For Zr3Hf4Sn (Pmm2), the strain along [010] under uniaxial stress giving a mean nearest-neighbour distance of 3.1055 Å within 0.0010 Å is sought by calculation (PBE, SIESTA 5.4.2). Runs can be set up at -1.5, -1, -0.5 and 0 %. Intermediate settings are not possible.

Starting at −0.5 %, the result is 3.1201 Å. With the value too high, −1 % is taken next, since stretching a crystal usually moves its atoms apart. Obtained: 3.1124 Å. Straight-line estimate: −1.45 %. Next run at the nearest available setting, −1.5 %. Result 3.1049 Å. That meets the target 3.1055 Å within tolerance. Search stopped after three runs.